The question is at which strain along [100] under uniaxial stress the density of AlIn5As6 (Cm) reaches 5.334 g/cm³, within 0.008 g/cm³. Calculations with r2SCAN in the unnamed plane-wave code answer it. Calculations are available only at -3, -1.5, 0, +1.5 and +3 %, so the answer must be chosen from these settings.

At 0 %, the starting point, the result is 5.292 g/cm³.

The value so far is too low. Since stretching a crystal usually lowers its density, the next run uses -1.5 %, which gives 5.332 g/cm³.

The result is within the tolerance, which ends the search after two runs.